The aim is to find, among 10 crystals of space group R3m, one with a band gap of 1.0 eV, to within 0.1 eV. The band gap is calculated with TPSS in VASP, one candidate at a time. The crystal structures had been relaxed beforehand with PBE.

Each candidate's mean atomic mass is known in advance:

```
candidate   mean atomic mass (u)
Al3InP4                    39.96
AlIn4Sb4As                104.82
CaPt3PbO8                  73.89
Al5Sb3As2                  65.00
Ga5Sb3As2                  86.37
Ga3InP4                    55.99
In5Sb4As                  113.61
B5Sb3As2                   56.92
TiTaSiC                    67.23
In5Sb3As2                 108.92
```

In crystals of space group R3m, as earlier results show, a smaller band gap mostly accompanies a higher mean atomic mass. The search uses this as a guide.

Candidate one is AlIn4Sb4As: 0.0 eV. As the value is below the target, B5Sb3As2 is chosen next for its lower mean atomic mass of 56.92 u. It yields 0.6 eV. The result falls short, so a lower mean atomic mass is tried: Al3InP4, at 39.96 u, gives 1.2 eV. That is too high. The next candidate has a higher mean atomic mass: Ga3InP4 (55.99 u), which gives 1.0 eV. The result is close enough to the target, and the search among crystals stops here.